Selection of sheets that contain selenium by electron affinity

To find which of 14 sheets that contain selenium came to an electron affinity of 4.358 eV, within 0.060 eV, candidates were calculated singly in GPAW with LDA. The geometries used here came from an earlier relaxation with rev-vdW-DF2. The following table lists the band gap of every candidate, as obtained in earlier calculations.

| candidate | form | band gap (eV) |
|---|---|---|
| Ge3SnSe4 | 2 layers | 0.85 |
| Ge2Sb2Se5 | 2 layers | 0.20 |
| WMoTe2Se2 | single layer | 1.26 |
| Sn4TeSe2S | 2 layers | 0.38 |
| GeSnTeSe | 4 layers | 0.57 |
| SnAsSe3 | single layer | 0.61 |
| MoSe2 | 4 layers | 0.95 |
| PtSnSe2S2 | 2 layers | 0.61 |
| CrAgP2Se6 | 2 layers | 0.66 |
| Mo2SeS3 | 2 layers | 1.22 |
| Sb4Te5Se | 2 layers | 0.29 |
| Sb2Te2Se | 2 layers | 0.17 |
| Ge4TeSeS2 | single layer | 1.11 |
| PbSeO3 | 2 layers | 3.10 |

The choice of candidates followed earlier results for sheets that contain selenium, in which a larger band gap mostly came with a smaller electron affinity. The search began with WMoTe2Se2, which gave 3.823 eV. To raise the value, GeSnTeSe was calculated next, its band gap being 0.57 eV and thus smaller. The result was 4.330 eV. The target was reached by GeSnTeSe, at 4.330 eV.